### Zn (hcp): finding the pressure that gives the wanted density

I looked for the pressure that gives Zn (hcp) a density of 8.071 g/cm³, allowing 0.030 g/cm³ either way. The calculations use PBEsol in Quantum ESPRESSO 7.5. The available runs cover 0, 2, 4, 6 and 8 GPa and nothing in between.

My first calculation is at 8 GPa. It gives 8.318 g/cm³. With the value too high, I used what is known from physics: pressure raises the density. That pointed me to 6 GPa, and the run gave 8.190 g/cm³. By a linear estimate from the last two runs, the target lies near 4.1 GPa. I run the closest available setting, 4 GPa, and get 8.053 g/cm³. This lies close enough to the target of 8.071 g/cm³, and I stopped after three runs.